Among 12 titanium vacancies in crystals that contain silicon, one with a defect formation energy of 1.79 eV (tolerance 0.10 eV) is sought. Each candidate is calculated in turn with PBEsol in VASP.

Each candidate's outward shift of the neighbours, taken from earlier calculations, is listed below.

\begin{tabular}{lrrr}
\hline
candidate & crystal structure & defect & mean outward shift of neighbours (Å) \\
\hline
Ti3MoSi8 & C222 & Ti vacancy (site 2 of 2), cell of 35 atoms & -0.05 \\
TiTaSi4 & F222 & Ti vacancy, cell of 35 atoms & -0.03 \\
Ti2Ag2SiGe & Pmn2\_1 & Ti vacancy (7-fold site), cell of 23 atoms & -0.04 \\
TiIrSi2 & P2\_1/m & Ti vacancy, cell of 31 atoms & -0.13 \\
TiNiSi4 & R-3m & Ti vacancy, cell of 23 atoms & -0.08 \\
HfTi3Be4Si4 & P2/m & Ti vacancy (site 3 of 3), cell of 23 atoms & -0.05 \\
Ti5Si3 & P6\_3/mcm & Ti vacancy (15-fold site), cell of 31 atoms & 0.00 \\
Mg2TiSiO6 & R3 & Ti vacancy, cell of 39 atoms & 0.18 \\
Ti2Pt2SiGe & R3m & Ti vacancy (site 1 of 2), cell of 23 atoms & 0.01 \\
TiPdSi2 & Pmn2\_1 & Ti vacancy, cell of 31 atoms & -0.07 \\
TiNiSi2 & Pmmn & Ti vacancy, cell of 31 atoms & -0.10 \\
HfTi2NbSi8 & Pm & Ti vacancy (site 1 of 2), cell of 23 atoms & -0.08 \\
\hline
\end{tabular}

In earlier results for titanium vacancies in crystals that contain silicon, outward shifts of the neighbours and defect formation energies mostly rise together, a larger outward shift of the neighbours going with a higher defect formation energy. This guides the choice.

Start with the Ti vacancy in TiTaSi4: 4.02 eV. The result is too high. The Ti vacancy in TiNiSi4, with the smaller outward shift of the neighbours of −0.08 Å, follows and gives 2.70 eV. Linear estimate from the last two results: outward shift of the neighbours about −0.11 Å. Closest remaining: the Ti vacancy in TiNiSi2 at −0.10 Å, result 1.79 eV. So this crystal is the one sought.